Which of 10 crystals that contain germanium has a band gap of 2.151 eV, within 0.200 eV? I calculated the band gap for one candidate at a time, using rSCAN in VASP 6.6.1. The crystal structures had been relaxed with PBEsol before these calculations.

Below is the mean atomic mass of each candidate, which is already known.

| candidate | structure | mean atomic mass (u) |
|---|---|---|
| SiGeO4 | P6_3mc | 27 |
| Ge2SnTe3 | P-3m1 | 108 |
| GeSn3O8 | P2/m | 46 |
| Si2Ge4SnPb | Fmm2 | 84 |
| Rb2Ge2Br3Cl3 | P-4m2 | 66 |
| VNi2Ir3SiGe2 | Pm | 102 |
| Mn3GaCo3Ge | P4mm | 60 |
| Si5GeN8 | Pm | 23 |
| Ge3N4 | I-43d | 39 |
| Pt4Si3Ge | Pmc2_1 | 117 |

The choice of candidates rests on earlier results for crystals that contain germanium: those with a higher mean atomic mass mostly have a smaller band gap. The first candidate is SiGeO4, with a band gap of 4.739 eV. The result is above the target, so I took Si2Ge4SnPb, with a higher mean atomic mass of 84 u. It gives 0.000 eV. The last two results give a linear estimate of about 58 u for the mean atomic mass. Among the remaining candidates, Mn3GaCo3Ge is nearest at 60 u. It gives 0.000 eV. The result is below the target, so I took Ge3N4, with a lower mean atomic mass of 39 u. It gives 2.280 eV. That meets the target of 2.151 eV, and the search stops after four runs.